### Searching crystals of four elements for a target formation energy

We look for a crystal with a formation energy of -0.809 eV/atom, allowing 0.100 eV/atom, among 13 crystals of four elements. One candidate at a time is calculated with PBEsol in VASP. For all candidates the mean atomic mass is known beforehand. The table below gives it.

```
candidate           mean atomic mass (u)
Zr3HfTi2N6 (P-3m1)                    53
NaSr3IrO6 (R-3c)                      52
ZnCd2HgSe4 (P-4m2)                   101
Zr2HfTiSi4 (Pmm2)                     65
Mg3Pb3SeS5 (P3m1)                     78
CoPdPtW (Pmmm)                       136
LaNbCoAu (Amm2)                      122
ZrHf2GeO8 (Cm)                        54
Mg2Cd4Te5Se (Pmm2)                   101
SrPd2GeAs (I4mm)                      90
GaIn5Sb3P3 (Pm)                       92
Mg3Zn5CdSe9 (P31m)                    68
SrSc2NbO6 (R32)                       37
```

Earlier data on crystals of four elements show a tendency that helps here. Those with a higher mean atomic mass mostly also have a higher formation energy, and the next candidate is chosen accordingly.

The first calculation, for Mg3Pb3SeS5, gives a formation energy of -0.942 eV/atom. Because this is too low, we try SrPd2GeAs, which has a higher mean atomic mass (90 u), and obtain -0.780 eV/atom. This crystal meets the target of -0.809 eV/atom, and the search stops after two runs.